Goal: find the share of As replaced by Sb at which the band gap of Al4As3P (Pmm2) reaches 1.31 eV, within 0.02 eV. Calculations with HSE06@PBE in GPAW 26.7.0 are used to answer this. Structures were relaxed beforehand with PBEsol. Available settings for the runs: 0, 33.3, 66.7 and 100 %, and no others.

First run at 0 %: 1.97 eV. With the starting run at the edge of the range and its value too high, all remaining candidates lie on one side. Result for 33.3 %: 1.31 eV. Close enough to 1.31 eV. Done after two runs.